Which of 9 crystals of space group P3m1 has a basal-plane lattice thermal conductivity at 300 K of 33.35 W/(m K), within 8.00 W/(m K)? To answer this, PET-MAD-S 1.6 calculations are run in UPET 0.3.1 on one candidate after another.

The following table collects the Debye temperature of every candidate, taken from earlier calculations.

<table>
<tr><th>candidate</th><th>elastic Debye temperature (K)</th></tr>
<tr><td>Al2GaSbAs2</td><td>320</td></tr>
<tr><td>Mg3Zn3Se2S4</td><td>313</td></tr>
<tr><td>Si5Ge</td><td>520</td></tr>
<tr><td>ZnHgS2</td><td>216</td></tr>
<tr><td>GaIn2P3</td><td>322</td></tr>
<tr><td>SiC</td><td>1080</td></tr>
<tr><td>B3SbAsP</td><td>631</td></tr>
<tr><td>Cd4Te2SeS</td><td>175</td></tr>
<tr><td>ScGa5N6</td><td>561</td></tr>
</table>

Among crystals of space group P3m1, earlier results show that those with a higher Debye temperature mostly also have a higher basal-plane lattice thermal conductivity at 300 K. This trend guided the choice of candidates.

As a starting point, ScGa5N6 is calculated, giving a basal-plane lattice thermal conductivity at 300 K of 99.47 W/(m K).

This is too high, so a crystal with a lower Debye temperature is tried next: Si5Ge, whose Debye temperature is 520 K. It gives 80.58 W/(m K).

As this is above the target, the next candidate is Al2GaSbAs2, whose Debye temperature of 320 K is lower. Its calculation yields 29.19 W/(m K).

This crystal therefore meets the target of 33.35 W/(m K), and no further candidates need to be examined.